Which shear strain between [001] and [100] gives In (I4/mmm) a mean nearest-neighbour distance of 3.2633 Å, within 0.0030 Å, is the question here, and calculations with PBEsol in the unnamed plane-wave code settle it. We restrict the runs to 0, +1.5, +3 and +4.5 %, and no intermediate settings are computed.

Starting at 0 %, we find 3.2802 Å. With the first run at the edge of the range and its value too high, every remaining candidate lies on one side. The search turns to +3 % and obtains 3.2456 Å. Drawing a straight line through the two latest results puts the target near +1.5 %. At +1.5 %, the closest setting on offer, the result is 3.2629 Å. This meets the target of 3.2633 Å within the tolerance, so no further runs are needed.

The runs discussed above appear in order in the following table.

| strain (%) | mean nearest-neighbour distance (Å) |
|---|---|
| 0 | 3.2802 |
| 3 | 3.2456 |
| 1.5 | 3.2629 |